Goal of this workflow: a density of 3.75 g/cm³ (within 0.02 g/cm³) for C (diamond), reached by adjusting the biaxial strain in the (110) plane. Each run is a PBEsol calculation in the unnamed plane-wave code. Only the following settings are available for runs: -3, -1.5, 0, +1.5 and +3 %.

We start at 0 % and get 3.56 g/cm³.

The result so far is too low. Since stretching a crystal usually lowers its density, the next run moves to -1.5 %, which gives 3.66 g/cm³.

A linear estimate from the last two runs suggests -2.8 %. The nearest setting on offer is -3 %, and it gives 3.76 g/cm³.

Since the value is within the tolerance, the workflow stops at this point.

Every run so far appears in the table below, in the order in which it was made.

```
strain (%)  density (g/cm³)
0                      3.56
-1.5                   3.66
-3                     3.76
```